We screen 12 crystals with the half-Heusler structure that contain silicon for an entropy at 298 K of 28.5 J/(K·mol of atoms), with a tolerance of 0.4 J/(K·mol of atoms). Each calculation uses PBEsol in VASP and treats a single candidate. For guidance, the known mean atomic mass of each candidate appears below.

```
candidate,mean atomic mass (u)
LiInSi,49.9
TiPtSi,90.3
ZrPtSi,104.8
HfPtSi,133.9
LiAlSi,20.7
TiNiSi,44.9
RuMoSi,75.0
PtRhSi,108.7
ScAuSi,90.0
NbRuSi,74.0
PdPtSi,109.9
VCoSi,46.0
```

In earlier results for crystals with the half-Heusler structure that contain silicon, a higher mean atomic mass usually accompanies a higher entropy at 298 K. Candidates are chosen with this in mind.

The first candidate is RuMoSi. Its entropy at 298 K comes out as 24.4 J/(K·mol of atoms). The value lies below the target, so we move to a higher mean atomic mass. PtRhSi has 108.7 u and gives 28.2 J/(K·mol of atoms). The search is complete after two runs, as this crystal meets the target within the tolerance.